At which share of Ti replaced by Hf does Y4Ti3SnO14 (R-3m) reach a mean nearest-neighbour distance of 2.07 Å, within 0.01 Å? PBE calculations in SIESTA answer this. Runs can be made at 0, 33.3, 66.7 and 100 % only.

Start at 0 %, which gives 2.05 Å.

Since the first run, at an end setting, already gave a value that is too low, only one side is left. Next: 33.3 %, giving 2.07 Å. This matches 2.07 Å within the tolerance. The search ends after two runs.